Screening crystals of space group P2_1/m that contain carbon by density

Among 12 crystals of space group P2_1/m that contain carbon, we look for a density of 5.3 g/cm³ within 0.4 g/cm³, computing each candidate with r2SCAN in VASP.

The following table gives the known mean atomic mass of each candidate:

\begin{tabular}{lr}
\hline
candidate & mean atomic mass (u) \\
\hline
Na2H3CO4F & 13 \\
Na3MnPCO7 & 21 \\
Hf3CN2 & 96 \\
Ag2CO3 & 46 \\
ZrHf2C3 & 81 \\
ZrTa2C3 & 82 \\
Ge3C & 57 \\
HfTa2C3 & 96 \\
LaCN2Cl & 43 \\
BaCSNCl & 46 \\
Na2ScPCO7 & 20 \\
Hf2VC3 & 74 \\
\hline
\end{tabular}

The choice follows a trend seen in earlier results for crystals of space group P2_1/m that contain carbon. Those with a higher mean atomic mass mostly also have a higher density. We start with Na3MnPCO7. The calculation gives 3.0 g/cm³. This is too low, so we take a crystal with a higher mean atomic mass next: LaCN2Cl, whose mean atomic mass is 43 u. It gives 4.4 g/cm³. A linear estimate from the last two results places the target near a mean atomic mass of 57 u. We take Ge3C, the closest remaining candidate at 57 u, and obtain 5.4 g/cm³. That is within the tolerance, so the search has found its crystal.